### Searching films with (11-20) faces for a given ionisation energy

The question now is which of 13 films with (11-20) faces has an ionisation energy of 4.630 eV, to within 0.070 eV. I calculate the ionisation energy with LDA in CP2K 2026.2, one candidate at a time. I should add that the structures themselves were relaxed earlier with PBE, not with the method used for these values.

From earlier calculations I already know the band gap of each candidate:

| candidate | crystal structure | film | band gap (eV) |
|---|---|---|---|
| Ge2Sn(11-20) | P-3m1 | 4.3 Å, H-capped | 1.584 |
| ScZnInO4(11-20) | R3m | 3.4 Å | 2.163 |
| Zn3CdO4(11-20) | P3m1 | 6.7 Å | 1.058 |
| MgZnSe2(11-20) | R3m | 12.4 Å | 1.829 |
| Al2Ga2InSb5(11-20) | R3m | 4.5 Å | 1.138 |
| YAlO3(11-20) | R-3c | 8.0 Å | 3.740 |
| CaAl2SiPb(11-20) | P3m1 | 4.3 Å | 0.765 |
| MgSnN2(11-20) | P-6m2 | 3.7 Å | 0.285 |
| ScAlN2(11-20) | P3m1 | 6.7 Å | 2.258 |
| ZnCdSeS(11-20) | P3m1 | 4.1 Å | 2.488 |
| SiSn(11-20) | P3m1 | 8.5 Å, H-capped | 0.926 |
| Cd4HgS5(11-20) | R3m | 4.2 Å | 1.824 |
| SnPb4Se5(11-20) | R-3m | 4.4 Å | 1.261 |

I rely on a pattern seen earlier for films with (11-20) faces: those with a larger band gap mostly show a higher ionisation energy.

For Ge2Sn(11-20), the first candidate, I find 4.828 eV.

That is too high, so I turn to a crystal with a smaller band gap: SnPb4Se5(11-20), at 1.261 eV. It gives 4.974 eV.

With SnPb4Se5(11-20) the value went the wrong way, contrary to the rule of thumb. Clearly the band gap does not decide everything, and the search continues. Since the value lies above the target, I choose a crystal with a smaller band gap. This is SiSn(11-20) (0.926 eV), which gives 4.595 eV.

The result lies within the tolerance of the target, which makes this the crystal I wanted.